# Tuning the density of BaSe3 (P-42_1m) through the strain along [100] under uniaxial stress

The question was what strain along [100] under uniaxial stress brings the density of BaSe3 (P-42_1m) to 5.998 g/cm³, give or take 0.005 g/cm³. I searched for the answer with LDA in GPAW. Of all the settings, only -3, -1.5, 0, +1.5 and +3 % are open to me for runs.

The first calculation was at 0 %. It came out at 5.953 g/cm³. The value so far was too low. Since stretching a crystal usually lowers its density, I knew which side to go to, and the next run at -3 % gave 6.001 g/cm³. That falls within the tolerance, so I did not need further runs. It took two runs in all. Interpolating between the runs, exactly 5.998 g/cm³ would be reached at about -2.81 %.